**Al2SbP (P3m1): finding the strain along [11-20] under uniaxial stress that gives the wanted volume per atom**

The task: find the strain along [11-20] under uniaxial stress at which Al2SbP (P3m1) has a volume per atom of 24.527 Å³, within 0.010 Å³. We use r2SCAN in VASP for each run. Pick from -1.5, -1, -0.5 and 0 %. Those are the only settings we can run.

The first run, at 0 %, gives 24.726 Å³. The last value was too high. Since stretching a crystal usually gives it more volume, the right move is toward −1 %. The result there is 24.591 Å³.

A straight line through the last two points meets the target at roughly −1.47 %. So we try −1.5 % next. The result is 24.522 Å³. That falls within the tolerance. We are done after three runs.

For reference, the table collects every run described so far. They appear in the order they were made.

```
strain (%)	volume per atom (Å³)
0	24.726
-1	24.591
-1.5	24.522
```